The question to be answered is which of 11 crystals that contain cadmium has a refractive index of 1.75, within 0.03. The refractive index is calculated for one candidate at a time with PBE in VASP 6.6.1. The table below lists the minimum direct gap of the candidates, taken from earlier calculations.

| candidate | structure | minimum direct gap (eV) |
|---|---|---|
| CdTiO3 | R-3 | 2.98 |
| CdF2 | fluorite | 3.43 |
| MgZn6CdS8 | P-42m | 1.95 |
| CaCdSn2O6 | R3 | 1.86 |
| Mg3CdSe4 | P-43m | 1.93 |
| CsCdF3 | cubic perovskite | 4.13 |
| CdF2 | P4_2/mnm | 2.88 |
| CdAl2O4 | spinel | 2.67 |
| CdSnF4 | R-3m | 3.18 |
| CdCO3 | R-3c | 3.58 |
| CdPbF4 | R-3m | 3.72 |

Earlier results for crystals that contain cadmium show that those with a larger minimum direct gap mostly have a lower refractive index. This is used to guide the choice of the next candidate. The first candidate is CaCdSn2O6, and its refractive index is found to be 2.10. As the result is too high, CdAl2O4 is taken next, its minimum direct gap of 2.67 eV being larger. The calculation gives 1.94. If the last two results are joined by a straight line, the target corresponds to a minimum direct gap of roughly 3.63 eV. Among those not yet calculated, CdCO3 (3.58 eV) is nearest, and the result is 1.82. From a linear estimate based on the last two results, the target should be met at a minimum direct gap near 4.11 eV. The closest candidate left is CsCdF3, with 4.13 eV, for which 1.61 is obtained. A straight line through the last two results puts the target at a minimum direct gap of about 3.76 eV. Of the remaining candidates, CdPbF4 comes nearest (3.72 eV), and it gives 1.77. Since the target of 1.75 is met within the tolerance, this crystal is taken as the answer.